# Screening of crystals that contain yttrium for a chosen value of the band gap

Which of 9 crystals that contain yttrium reaches a band gap of 2.4 eV within 0.2 eV? I address this with WC calculations in SIESTA 5.4.2, one candidate after another.

The mean nearest-neighbour distance of each candidate is known from earlier calculations and is listed in the table below.

```
candidate          mean nearest-neighbour distance (Å)
YScO3 (P3m1)                                    2.1538
YAgO2 (P6_3/mmc)                                2.1022
YInAsBr3 (Pmmm)                                 2.7683
YAl2InO6 (Cm)                                   1.9520
Y2AsBr3 (P4/mmm)                                2.7843
YF3 (Fm-3m)                                     2.3855
YTaPb2O6 (P4/mmm)                               2.1821
YScO3 (P2_1/m)                                  2.0922
YTlTe2 (R-3m)                                   3.1528
```

Earlier results for crystals that contain yttrium show that those with a larger mean nearest-neighbour distance mostly have a smaller band gap. I use this trend to guide the choice of the next candidate.

1. A first calculation for YTaPb2O6 yields 1.5 eV.
2. With the result below the target, I move to YAl2InO6, whose mean nearest-neighbour distance of 1.9520 Å is smaller. The calculation gives 2.4 eV.

The value agrees with 2.4 eV within the tolerance, so this crystal is the answer to the search.